The aim is to find, among 12 crystals with the cubic perovskite structure that contain fluorine, one with a mean nearest-neighbour distance of 2.4410 Å (tolerance 0.0100 Å). Each candidate is calculated in turn with r2SCAN in VASP.

The mean atomic mass of each candidate is already known:

| candidate | mean atomic mass (u) |
|---|---|
| KZnF3 | 32 |
| NaCdF3 | 38 |
| RbZnF3 | 42 |
| NaCaF3 | 24 |
| BaAgF3 | 60 |
| CaTlF3 | 60 |
| KAgF3 | 41 |
| KPtF3 | 58 |
| CsMoF3 | 57 |
| KCdF3 | 42 |
| MgCuF3 | 29 |
| VClF3 | 29 |

For crystals with the cubic perovskite structure that contain fluorine, previous results show a trend: higher mean atomic mass, mostly larger mean nearest-neighbour distance. The choice of candidates follows it. First candidate: KAgF3, with a mean nearest-neighbour distance of 2.3358 Å. Below target, so the next candidate has a higher mean atomic mass: CsMoF3 at 57 u. It gives 2.4374 Å. CsMoF3 is on target at 2.4374 Å. That took two runs.